At what biaxial strain in the (0001) plane does the volume per atom of CrFe3O6 (R3) come to 9.489 Å³, give or take 0.020 Å³? This search answers the question with rigid-ion Morse calculations run in LAMMPS 22 Jul 2025. Runs are available at -2, -1, 0, +1 and +2 % and at no other settings.

Starting at 0 %, we get a result of 9.587 Å³. The value obtained so far is too high. Since stretching a crystal usually gives it more volume, the next run uses -1 %, which gives 9.483 Å³. The result is close enough to the target of 9.489 Å³, and no further runs are needed.